## Crystals that contain cadmium: screening for a target maximum zone-centre phonon frequency without LO shift

We search 12 crystals that contain cadmium for one with a maximum zone-centre phonon frequency without LO shift of 169 cm⁻¹, within 5 cm⁻¹, and calculate the maximum zone-centre phonon frequency without LO shift with PET-MAD-S 1.6+D3(BJ) in UPET for one candidate at a time.

The table shows the volume per atom of every candidate, taken from earlier calculations.

| candidate | structure | volume per atom (Å³) |
|---|---|---|
| TiCdCl6 | C2 | 25.0 |
| CdHg4S5 | R3m | 25.6 |
| Cs2CdCl2F2 | P4/mmm | 27.5 |
| MgZn2CdTe4 | Pm | 30.7 |
| Mg2Cd2SeS3 | Pmm2 | 24.4 |
| Cd2HgTe2Se | Imm2 | 32.6 |
| MgCd4Te3Se2 | R3m | 31.7 |
| CdPtCl6 | R-3m | 29.9 |
| Zn2CdHgSe4 | R3m | 25.5 |
| BaCd2SeC | P3m1 | 23.4 |
| CdS | wurtzite | 25.0 |
| Cd4TeS3 | P-43m | 27.2 |

Among crystals that contain cadmium, a larger volume per atom mostly goes with a lower maximum zone-centre phonon frequency without LO shift, according to earlier results. The search uses this to pick candidates. First we calculate CdS and obtain 306 cm⁻¹. The last value lies above the target, so the next candidate needs a larger volume per atom. We choose MgCd4Te3Se2 (31.7 Å³), which gives 308 cm⁻¹. This time the rule of thumb fails: MgCd4Te3Se2 moves the result away from the target. We keep in mind that volume per atom is not all that counts and go on. We are above the target and move to a larger volume per atom: Cd2HgTe2Se, at 32.6 Å³, yields 168 cm⁻¹. This crystal meets the criterion, and the search closes.